At what biaxial strain in the (001) plane is the density of states near the Fermi level of Fe2CoPd (P4/mmm) equal to 0.939 states/eV per atom, within 0.010 states/eV per atom? We answer with PBE runs in VASP. Runs are possible only at -3.6, -2.4, -1.2 and 0 %.

The first run, at 0 %, gives 0.724 states/eV per atom. The first run, at an end of the range, falls short, so the remaining candidates all lie on one side of it. The next, -2.4 %, yields 0.847 states/eV per atom.

A linear estimate gives about -4.2 %. The nearest setting that can be run is -3.6 %. It gives 0.936 states/eV per atom. The result meets the target 0.939 states/eV per atom within the tolerance, so no further run is needed.